Among 14 crystals that contain yttrium, we look for one that reaches a density of 6.5 g/cm³, within 0.3 g/cm³, calculating each candidate with PBEsol in the unnamed plane-wave code.

For every candidate, we already know the mean atomic mass, listed here:

| candidate | structure | mean atomic mass (u) |
|---|---|---|
| NaYS2 | R-3m | 44 |
| YTaN3 | R3c | 62 |
| Y3Te2Se | P-3m1 | 100 |
| YPt3 | Cu3Au type | 169 |
| YNbN3 | R3c | 45 |
| YRu3Si2 | P6/mmm | 75 |
| YN | P6_3/mmc | 51 |
| YNi2B2C | I4/mmm | 40 |
| YSe2 | fluorite | 82 |
| YHg | CsCl type | 145 |
| YB2C2 | P4_2/mmc | 27 |
| YB12 | Fm-3m | 17 |
| Y2AsN | P4/mmm | 67 |
| Y5Ge3 | P6_3/mcm | 83 |

The choice follows a trend from earlier results for crystals that contain yttrium: those with a higher mean atomic mass mostly have a higher density.

1. The first candidate, NaYS2, gives 3.3 g/cm³.
2. This is too low, so the next candidate has a higher mean atomic mass: Y5Ge3, with 83 u. It gives 5.7 g/cm³.
3. A linear estimate from the last two results points to a mean atomic mass near 96 u. The closest remaining candidate is Y3Te2Se (100 u), which yields 6.3 g/cm³.

So the search ends here, with the crystal it looks for.